**Minimum direct gap of Al2O3 (C2/m) as a function of thickness of a film with (100) faces**

The search described here concerns the thickness of a film with (100) faces at which the minimum direct gap of Al2O3 (C2/m) attains 4.56 eV, allowing a deviation of 0.01 eV. It relies on calculations with LDA, run in CP2K. The crystal structures used in these calculations had previously been relaxed with r2SCAN. For this purpose, computations are limited to the values 5.7, 11.5, 17.2 and 22.9 Å.

The first run, at 22.9 Å, gives 4.63 eV. At the limit of the range the value obtained was higher than required. The search therefore moves inward to 11.5 Å, for which the calculation gives 4.56 eV. The run at 11.5 Å, giving 4.56 eV, satisfies the target of 4.56 eV after two runs.